# Which share of In replaced by Al gives InAs (zinc blende) the shear modulus we want

The task is to find the share of In replaced by Al at which InAs (zinc blende) has a shear modulus of 31 GPa, within 1 GPa. I use PBE calculations in VASP for it. I can run the calculations at 25, 50, 75 and 100 % and at no other settings.

My first run is at 25 %. It gives 24 GPa.

A value below the target came from the very first run, which used an extreme setting. Only the settings on the opposite side are left, and 50 % is tried next, giving 32 GPa. It falls within the tolerance, which ends the search after two runs.